Target: a density of 5.0 g/cm³, within 0.1 g/cm³. Candidates: 10 crystals of space group P-3m1 that contain germanium. Each is calculated in turn with PET-MAD-S 1.6 in UPET 0.3.1. Candidates with their known mean atomic mass:

| candidate | mean atomic mass (u) |
|---|---|
| LaAl2Ge2 | 67.63 |
| SrAl2Ge2 | 57.37 |
| Lu2Ge2O5 | 63.91 |
| Ge2SnTe3 | 107.80 |
| Ge2SnS3 | 60.02 |
| Ge2SnSe3 | 83.48 |
| GeSn2Se3 | 91.16 |
| GeSn2Te3 | 115.47 |
| Ge3SeS2 | 60.16 |
| GePbC | 97.28 |

For crystals of space group P-3m1 that contain germanium, earlier results link a higher mean atomic mass to a higher density in most cases, which helps pick the next candidate. For Ge2SnTe3, the first candidate, the density comes out as 6.3 g/cm³. The result exceeds the target, so a crystal with a lower mean atomic mass follows. GeSn2Se3, with 91.16 u, gives 5.9 g/cm³. Since the value is too high, LaAl2Ge2 is tried next for its lower mean atomic mass of 67.63 u. It gives 5.0 g/cm³. The result lies within the tolerance, so this is the crystal being sought.